We now ask at which biaxial strain in the (001) plane the volume per atom of HfGa5Co (P4/mmm) reaches 16.104 Å³, to within 0.020 Å³, and we answer this with calculations using PBE in VASP. In answering this, we are restricted to the settings at which a run can be made, namely -0.5, 0, +0.5 and +1 %.

Starting at 0 %, we obtain 16.210 Å³. So far the result is too high. Physics tells us that stretching a crystal usually gives it more volume, and following that hint we move to -0.5 %, where the value comes out at 16.109 Å³. Since this is within the tolerance of the target, the search ends at this point.